One of 13 crystals that contain beryllium is to be found whose elastic constant C11 is 141.7 GPa, to within 7.0 GPa. PET-OMat-S calculations in UPET 0.3.1 treat one candidate at a time. Table: volume per atom for each candidate, from earlier calculations.

```
candidate      structure  volume per atom (Å³)
BeO            rock salt                   6.1
BeCdHgSe3           P3m1                  25.7
Mg2Be2TeSe3          R3m                  23.5
BeCd3O4            I-42m                  13.7
Mg2BeCd2Te5          R3m                  32.8
BeAg2SnSe4           I-4                  25.2
Be3Cd2TeS4           R3m                  20.1
BeCuS2             P-4m2                  16.0
BeAl2SiN4          I-42m                   9.6
ZnBe3Se2S2           R3m                  17.3
Y3BePS4            P-43m                  22.7
BeSe         zinc blende                  17.4
MnZnBe4            F-43m                   9.6
```

Earlier results for crystals that contain beryllium show that those with a larger volume per atom mostly have a lower elastic constant C11. This guides the choice. The search starts with BeCuS2, which gives 124.9 GPa. Too low, so next a crystal with a smaller volume per atom: BeAl2SiN4, at 9.6 Å³. It gives 317.1 GPa. Drawing a straight line through the last two results gives a volume per atom of about 15.4 Å³. The closest remaining crystal is BeCd3O4, at 13.7 Å³, with 141.2 GPa. The search is over: this is the crystal sought. Total: three runs.